The question for LaCuS2 (P2_1/c) is this: at which pressure does its lattice parameter b come to 7.0579 Å, within 0.0090 Å? Calculations with PBEsol in VASP will tell us. We should keep in mind that runs are possible only at 0, 4, 8 and 16 GPa.

At 0 GPa, the first calculation gives a value of 7.2256 Å. We know that pressure usually shortens the lattice parameters. With the current value too high, this points us toward 4 GPa, and the run there gives 7.1631 Å.

By a linear estimate from the last two runs, the target should lie at about 10.7 GPa. The run at 8 GPa, the nearest setting available, gives 7.1197 Å. A straight line through the last two runs reaches the target at about 13.7 GPa. The nearest available setting is 16 GPa, which gives 7.0529 Å. That falls within the tolerance, so no further runs are needed, and the search is complete after four runs.